The aim was to find which of 13 crystals of space group P4/nmm had a mean nearest-neighbour distance of 2.41 Å, within 0.02 Å. The mean nearest-neighbour distance was calculated with SevenNet-0 in SevenNet 0.13.0, one candidate at a time. For all candidates, the mean atomic mass had been known in advance:

```
candidate	mean atomic mass (u)
BaCuOF	59.0
Al4CuRu	45.4
LaRuSi	89.4
ZrS	61.6
YAlPt2P	107.4
PrAl2Au2	117.8
NbAsO5	35.4
La2AsN	91.7
LaHS	57.3
LaCuSeO	74.4
LiFeP	31.3
CoSiGe	53.2
NbAlC	44.0
```

Since earlier results for crystals of space group P4/nmm had mostly paired a higher mean atomic mass with a larger mean nearest-neighbour distance, this relation was used to pick the next candidate.

First, LiFeP was calculated, giving 2.38 Å.

The result fell short of the target, and NbAsO5, whose mean atomic mass was 35.4 u, was chosen for its higher mean atomic mass. It gave 1.73 Å.

Against the rule of thumb, the result for NbAsO5 lay further from the target than before. The mean atomic mass thus did not account for everything, and the search proceeded. Since the value was below the target, the search moved to a higher mean atomic mass with YAlPt2P, at 107.4 u, which gave 2.62 Å.

A linear estimate from the last two results placed the target near a mean atomic mass of 90.4 u. The closest remaining candidate was LaRuSi, at 89.4 u, which gave 2.67 Å.

With LaRuSi, the result went the wrong way despite the rule of thumb, which showed that the mean atomic mass alone did not settle the matter. The search was continued. A result that high called for a lower mean atomic mass. The next candidate, BaCuOF, with a mean atomic mass of 59.0 u, gave 2.42 Å.

This crystal met the tolerance, and the search stopped after five runs.